# Going through films with (11-20) faces to match a surface energy

Here we have 11 films with (11-20) faces, and we want the one whose surface energy is 0.316 J/m², give or take 0.040 J/m². The surface energy of each candidate gets calculated with PET-OMAD-S in UPET, one after the other.

The table below lists the mean nearest-neighbour distance of each candidate, known from earlier calculations.

```
candidate,crystal structure,film,mean nearest-neighbour distance (Å)
LiTaO3(11-20),R3c,10.3 Å,1.895
GaAlP2(11-20),P3m1,3.9 Å,2.294
SnGeSiC(11-20),R3m,3.8 Å,2.002
Zn2CdSe3(11-20),P3m1,6.2 Å,2.430
PdTeSe(11-20),P3m1,5.9 Å,2.498
WMoN2(11-20),P3m1,5.8 Å,1.954
Ga3In2As5(11-20),R3m,4.1 Å,2.453
Ba2Ag2CS(11-20),P-6m2,6.4 Å,2.569
GaHgSbTe(11-20),R3m,6.6 Å,2.654
ZnSnAsP(11-20),R3m,8.3 Å,2.431
In5Sb2P3(11-20),R3m,6.5 Å,2.619
```

Because earlier results for films with (11-20) faces show a larger mean nearest-neighbour distance mostly paired with a lower surface energy, the mean nearest-neighbour distance guides which candidate to try. We start with Zn2CdSe3(11-20), whose surface energy comes out as 0.373 J/m². The value is too high. A crystal with a larger mean nearest-neighbour distance is taken next, PdTeSe(11-20) (2.498 Å), and gives 0.685 J/m². That didn't go as expected. With PdTeSe(11-20) we landed further from the target, so clearly the mean nearest-neighbour distance isn't all that matters. Because the last result is too high, In5Sb2P3(11-20) was taken next, as its mean nearest-neighbour distance of 2.619 Å is larger, and the calculation gives 0.528 J/m². The result exceeds the target, and the search turns to a larger mean nearest-neighbour distance. The choice is GaHgSbTe(11-20), at 2.654 Å, which yields 0.312 J/m². So the search is over, since this crystal is the one being looked for.